### Finding the biaxial strain in the (001) plane that gives TmZn (CsCl type) a chosen density

At which biaxial strain in the (001) plane does the density of TmZn (CsCl type) come to 8.94 g/cm³, within 0.01 g/cm³? The following runs with CHGNet 0.3.0 in the chgnet package settle this. Runs are limited to -2.4, -1.2, 0, +1.2 and +2.4 %, and no other setting can be chosen.

The search begins with a run at -2.4 %, which gives 9.05 g/cm³. The current value is too high. Since stretching a crystal usually lowers its density, the next setting has to lie on the side that corrects this, which is 0 %. It gives 8.94 g/cm³. That is close enough to 8.94 g/cm³ to fall within the tolerance, and the search stops after two runs.